# A worked example: the minimum direct gap of MgSiO3 (Cm) as a function of the pressure

In this example, the question is at which pressure the minimum direct gap of MgSiO3 (Cm) reaches 2.64 eV, within 0.03 eV. To answer it, we run calculations with r2SCAN in VASP. Keep in mind that runs can only be done at the following settings: 0, 2.5, 5 and 10 GPa.

Starting at 0 GPa, the result is 2.11 eV. At this point the search has one direction open: the first run used an end setting and its value was too low. So 2.5 GPa is next, and it gives 2.52 eV. The last step went the right way but not far enough, so we go further, to 10 GPa. This gives 2.78 eV. Using a straight line through the two latest results, the estimate is about 6.0 GPa. The closest setting we can use is 5 GPa, and it yields 2.65 eV. We are now within the tolerance, which ends the search after four runs.